Picking one of the films that contain scandium to match an ionisation energy

Calculations with PBE in CP2K 2026.2, done one candidate at a time, were used to find which of 11 films that contain scandium has an ionisation energy of 3.92 eV, within 0.10 eV. The structures had been relaxed with LDA beforehand.

For reference, here is the band gap of every candidate, taken from earlier calculations:

| candidate | crystal structure | film | band gap (eV) |
|---|---|---|---|
| ScIn3Te4(100) | I-42m | 4.1 Å | 0.681 |
| LuScO3(11-20) | P3m1 | 5.1 Å | 2.622 |
| RbScO2(11-20) | R-3m | 6.4 Å | 2.594 |
| ScAl2GaN4(110) | – | 8 Å, Ga at the surface | 1.229 |
| LuScAl2N4(110) | – | 8 Å, Lu at the surface | 0.664 |
| Na2YScF8(11-20) | – | 8 Å, Sc at the surface | 6.544 |
| ScNbCo2Sb2(11-20) | R3m | 4.2 Å | 0.166 |
| ScGaN2(11-20) | R-3m | 4.6 Å | 0.246 |
| ScZnAlO4(11-20) | R3m | 4.8 Å | 3.030 |
| Sc2SeS2(100) | I-4m2 | 3.8 Å | 1.470 |
| ScAlN2(110) | – | 8 Å, Sc at the surface | 1.307 |

For films that contain scandium, previous results show a trend: larger band gap, mostly higher ionisation energy. The choice of candidates follows it.

I started with Sc2SeS2(100). Result: 5.95 eV. That is above target. Next is ScNbCo2Sb2(11-20), with a smaller band gap of 0.166 eV. Result: 3.93 eV. That is close enough to 3.92 eV to be within the tolerance, so this crystal is the one sought.